### Search over strain along [001] under uniaxial stress for a target transverse strain in Pb2P2S7 (C2)

At which strain along [001] under uniaxial stress does the transverse strain of Pb2P2S7 (C2) come to 0.587 %, within 0.050 %? We answer this with calculations using PBEsol in VASP. Runs are possible only at -1, -0.5, +0.5 and +1 %, and the search therefore stays within this set.

At -0.5 %, the first calculation yields 0.254 %. The current value is too low. Since a crystal that is stretched in one direction usually shrinks across it, the search moves to -1 %, which gives 0.567 %. The value falls within the tolerance. We stop the search.